Dependence of the volume per atom of C (diamond) on biaxial strain in the (001) plane

The aim is to find the biaxial strain in the (001) plane at which the volume per atom of C (diamond) reaches 5.91 Å³, within 0.02 Å³. Calculations with AIREBO in LAMMPS 22 Jul 2025 are used to answer this. Runs can be carried out at -1.5, 0, +1.5 and +3 %, and at no other settings.

A first calculation is made at 0 % and gives 5.62 Å³.

Given that stretching a crystal usually gives it more volume, and that the present value is too low, the setting +3 % follows. Its result is 5.92 Å³.

The target is reached at +3 %, which gives 5.92 Å³. In total, two runs were made.

By interpolation between the runs, the value of exactly 5.91 Å³ corresponds to about +2.90 %.